We have 15 crystals of four elements and want the one whose transverse speed of sound is 1.799 km/s, within 0.100 km/s. Each candidate gets its own PBEsol calculation in the unnamed code, one after another.

To start with, this is the mean nearest-neighbour distance of each candidate from earlier calculations:

```
candidate,mean nearest-neighbour distance (Å)
Ba2CaTi3O9 (Cmmm),2.1144
Cd5HgSeS5 (P31m),2.5320
Al2Ga4Sb3P3 (P3m1),2.4545
Ti2WMoSi4 (Pmm2),2.5983
ZnAlAsS (R3m),2.3555
ZnGa2SnN4 (I-42m),1.9809
Sc2Ga5InN8 (P-42m),1.9885
K2AlInTe4 (I-42m),2.9019
TaWCN (Pmm2),2.2000
Cu2AuPd6Sn3 (Pmmm),2.7533
AlCu2BSe4 (I-4),2.1955
Zr2HfAlN (Cmcm),2.3673
ScZrTaO6 (P4_2nm),2.0116
HfNb2Mo3N6 (P-62m),2.1832
GaIn2AsP2 (Cc),2.4392
```

What guides the choice is a trend in earlier results for crystals of four elements: where the mean nearest-neighbour distance is larger, the transverse speed of sound is mostly lower. The first calculation is for ZnGa2SnN4, and the result is 3.615 km/s. The value lies above the target. A crystal with a larger mean nearest-neighbour distance should help, so Cd5HgSeS5 (2.5320 Å) is next, giving 1.745 km/s. So the search stops here, since this crystal is the one we were after, found after two runs.